CuCrO2 (R-3m): adjusting the biaxial strain in the plane normal to [001] to obtain a set shortest interatomic distance

I wanted to know at which biaxial strain in the plane normal to [001] the shortest interatomic distance of CuCrO2 (R-3m) would come to 1.869 Å, within 0.001 Å. This was worked out with PBE calculations in the unnamed plane-wave code. The only settings at which runs could be carried out were -4.28, -2.79, -1.86 and 0 %.

The search began at 0 %, with a result of 1.856 Å. Since the first run had been at the end of the available settings and its value was too low, the remaining candidates all lay on one side. Running -1.86 % next gave 1.861 Å. A linear estimate from the last two runs put the target at about -4.84 %. The closest setting available was -4.28 %, and the run there gave 1.868 Å. Since this lay within the tolerance, no further runs were needed, and three runs had been made in total.